We look for the biaxial strain in the (0001) plane that gives SiO2 (P3_121) a band gap of 6.29 eV, within 0.01 eV, using PBE calculations in CP2K 2026.2. Runs can only be set up at the following settings: -2.4, -1.2, 0, +1.2 and +2.4 %.

The search begins at 0 %, which gives 6.20 eV. Next, to find out which way to move from a value that is too low, we run at +1.2 %: 6.15 eV. From a linear estimate based on the last two runs, the target lies near -2.2 %. The closest setting we can use is -2.4 %, giving 6.29 eV. That is close enough to 6.29 eV to lie within the tolerance, so the search stops after three runs.